At which pressure does the minimum direct gap of WO3 (ReO3 type) reach 3.20 eV, within 0.01 eV? Calculations with MN12-SX in VASP can answer this. These calculations start from structures that were already relaxed with HSE06. Runs were possible at a fixed set of settings only. These were 0, 5, 10 and 20 GPa.

The first run is at 0 GPa. It gives 3.14 eV. A value that is too low at an end of the range leaves just one direction to go. So the search moves to 5 GPa. This run gives 3.20 eV. This is close enough to the target of 3.20 eV. The search stops after two runs.